At which biaxial strain in the (001) plane does the in-plane stress of CoNi3Si3Ge (Pm) come to 2.7 GPa, within 0.6 GPa? Calculations with MACE-MPA-0 in MACE answer this. Runs are available only at the following settings: -2.4, -1.2, +1.2 and +2.4 %.

The first run, at +2.4 %, gives 5.3 GPa. More stretching needs more tensile stress. With the value too high, this points to +1.2 % as the next setting. Result: 2.8 GPa. This satisfies the tolerance, so no further runs are needed. Total: two runs.